Finding the right strain along [001] under uniaxial stress for a chosen effective hole mass in Ge2N2O (Cmc2_1)

At which strain along [001] under uniaxial stress does the effective hole mass of Ge2N2O (Cmc2_1) reach 1.537 mₑ, to within 0.010 mₑ? Calculations with vdW-DF-C09 in SIESTA 5.4.2 can answer that. Not every setting is open to calculation. Runs can be carried out at -1.5, -1, -0.5 and 0 % only.

A first calculation is made at 0 %. It returns 1.473 mₑ. A shortfall at the very edge of the range tells us where not to look. The search therefore continues on the one remaining side with -1 %, which returns 1.583 mₑ. By a linear estimate from the last two runs, the target lies near -0.58 %. The run at -0.5 %, the nearest setting available, gives 1.540 mₑ. With that, the target of 1.537 mₑ is met within the tolerance after three runs.